The aim is to find, among 16 crystals that contain indium, one with a band gap of 2.4 eV, within 0.1 eV. Candidates are calculated one by one with HSEsol in the unnamed plane-wave code. The crystal structures were relaxed beforehand with PBEsol. Candidates with their known mean atomic mass:

\begin{tabular}{lrr}
\hline
candidate & structure & mean atomic mass (u) \\
\hline
GaIn4Sb3As2 & R3m & 104.4 \\
Ba2VInO6 & P4/mmm & 53.6 \\
Al2In3P5 & Imm2 & 55.3 \\
InNi2PO6 & R3 & 35.9 \\
InN & wurtzite & 64.4 \\
InGaZnO4 & R3m & 44.8 \\
GaInO3 & Cm & 46.5 \\
In2Ag3BiO6 & C2/m & 71.5 \\
VIn2CS & P-6m2 & 64.9 \\
ScInN2 & P3m1 & 46.9 \\
Ba2TaInO6 & P4/mmm & 66.6 \\
Al2GaIn3N6 & P31m & 46.0 \\
In3AsPN & P3m1 & 77.4 \\
In2TlP3 & P3m1 & 87.8 \\
In3Sb2As & P3m1 & 110.5 \\
InAgTeO & P3m1 & 91.6 \\
\hline
\end{tabular}

Earlier results for crystals that contain indium show that those with a higher mean atomic mass mostly have a smaller band gap. This guides the choice of candidate. For GaIn4Sb3As2, the first candidate, the band gap comes out as 0.0 eV. Since the value is too low, InN is tried next for its lower mean atomic mass of 64.4 u. It gives 0.7 eV. Too low. Next comes InNi2PO6, with a lower mean atomic mass of 35.9 u. Result: 3.4 eV. By a straight line through the two latest results, the target lies near a mean atomic mass of 46.5 u. GaInO3, at 46.5 u, is nearest and gives 2.7 eV. A straight line through the last two results puts the target at a mean atomic mass of about 51.0 u. Ba2VInO6 comes nearest among those left, at 53.6 u, and gives 0.0 eV. A linear estimate from the last two results gives a mean atomic mass of about 47.3 u. The closest remaining candidate is ScInN2, with 46.9 u. It gives 2.4 eV. That matches 2.4 eV within the tolerance. The search stops after six runs.